Target: minimum direct gap of ZnCdSeS (Pm) equal to 0.860 eV within 0.001 eV, varying strain along [010] under uniaxial stress. Method PBE, code VASP. The setting can only take the values -2, -1, 0, +1 and +2 %.

Starting at 0 % gives 0.829 eV. The value is below target. To find the direction, a second run at +1 % gives 0.860 eV. This meets the target within the tolerance. Total: two runs.